The question is at which shear strain between [010] and [100] the mean nearest-neighbour distance of BiI (C2/m) reaches 3.076 Å, within 0.001 Å. I answer it with r2SCAN+D3(BJ) calculations in VASP. I can run the calculations only at the following settings: 0, +1.2, +2.4 and +3.6 %.

The first run, at 0 %, gives 3.082 Å.

The first run, at the extreme end of the available settings, gave a result that was too high, so only the settings on one side of it remain. I continue with +1.2 %, which gives 3.079 Å.

A straight line through the last two runs reaches the target at about +2.4 %. The nearest available setting is +2.4 %, which gives 3.076 Å.

This is within the tolerance, so I stop here.